# Effective hole mass as a selection criterion for crystals of space group Pnma

A crystal is sought among 10 crystals of space group Pnma whose effective hole mass lies within 0.10 mₑ of 0.71 mₑ. The candidates are calculated in turn with r2SCAN+rVV10, run in the unnamed plane-wave code. Earlier calculations have already determined the band gap of each candidate. These values are listed here.

| candidate | band gap (eV) |
|---|---|
| AsPO4 | 5.4 |
| SnSeO4 | 3.3 |
| Sc2Se3 | 0.4 |
| GeS | 1.3 |
| Te2C | 0.8 |
| CO2 | 7.3 |
| SnS | 1.0 |
| SnTeO4 | 2.0 |
| CS2 | 3.0 |
| Se2C | 2.2 |

For crystals of space group Pnma, earlier results indicate that a larger band gap mostly goes with a larger effective hole mass. The search uses this relation.

We start with GeS, which gives 1.02 mₑ. The result is above the target. The next candidate should have a smaller band gap, and Te2C (band gap 0.8 eV) gives 0.58 mₑ. Joining the last two results by a straight line gives a band gap of about 0.9 eV for the target. Among those left, SnS is closest, at 1.0 eV, and it gives 0.65 mₑ. In total three runs were needed, and the crystal found is SnS, with 0.65 mₑ.